## Finding the share of Ir replaced by Cu that gives Ir (fcc) a chosen linear thermal expansion coefficient at 300 K

We want the share of Ir replaced by Cu at which Ir (fcc) has a linear thermal expansion coefficient at 300 K of 8.45 ×10⁻⁶/K, within 0.40 ×10⁻⁶/K. To find it, runs are made with PBEsol in VASP 6.6.1. A run may be requested at 0, 25, 50, 75 and 100 %, but not at any other setting.

We begin at 75 %, which gives 10.54 ×10⁻⁶/K. That is too high, and one run does not show which way to go, so a second run is made at 50 %. It gives 10.28 ×10⁻⁶/K.

We are closer but not yet there. A run further on, at 25 %, yields 8.53 ×10⁻⁶/K. The value lies inside the tolerance, so the search finishes with three runs.